The question is which strain along [010] under uniaxial stress brings the volume per atom of Si2GeO6 (C2) to 13.70 Å³, within 0.01 Å³. Calculations with PBE in VASP 6.6.1 answer it. The available settings are 0, +0.5, +1 and +1.5 %. No others can be run.

The first run, at +1.5 %, gives 13.80 Å³. The value so far is too high. It is known that stretching a crystal usually gives it more volume. This points to +0.5 %. The run there gave 13.70 Å³. This is close enough to 13.70 Å³. The search is complete.